The task is to find the share of N replaced by P at which the mean nearest-neighbour distance of BN (wurtzite) reaches 1.553 Å, within 0.020 Å. PET-OMAD-S calculations in UPET provide the answer. We can run calculations only at 0, 25, 50, 75 and 100 %.

The first run, at 25 %, gives 1.618 Å. Too high. Since one point does not fix the direction, a second run at 50 % follows and yields 1.694 Å. The straight line through the two latest runs hits the target at about 4 %. We take 0 %, the nearest setting, and obtain 1.559 Å. The result lies within the tolerance, which ends the search after three runs.